Search among crystals of space group C2/m that contain selenium by maximum zone-centre phonon frequency without LO shift

Using the unnamed code and PBEsol, the maximum zone-centre phonon frequency without LO shift of 11 crystals of space group C2/m that contain selenium is calculated one candidate at a time until a value of 235.4 cm⁻¹ within 20.0 cm⁻¹ is found. For every candidate, the mean atomic mass is available in advance, as listed here.

| candidate | mean atomic mass (u) |
|---|---|
| Mg6Se5S | 48 |
| Mg5SeS4 | 33 |
| SnPb3Se4 | 132 |
| In2Se3 | 93 |
| Sn5PbSe6 | 106 |
| Zn6Te5Se | 92 |
| Sr2MgB2Se6 | 63 |
| Y2Si2Se7 | 72 |
| La2SeNF | 78 |
| Ca5SeS4 | 41 |
| HfSe4C | 84 |

Earlier results for crystals of space group C2/m that contain selenium show that those with a higher mean atomic mass mostly have a lower maximum zone-centre phonon frequency without LO shift. For crystals of space group C2/m that contain selenium, this is used to guide the choice. The search starts with HfSe4C, which gives 874.0 cm⁻¹. As the last value lies above the target, SnPb3Se4, with a higher mean atomic mass of 132 u, follows. It yields 143.0 cm⁻¹. A lower mean atomic mass is sought because the last value is too low. The candidate In2Se3 (93 u) is taken and gives 224.1 cm⁻¹. This is the crystal that was looked for. The search is concluded after three runs.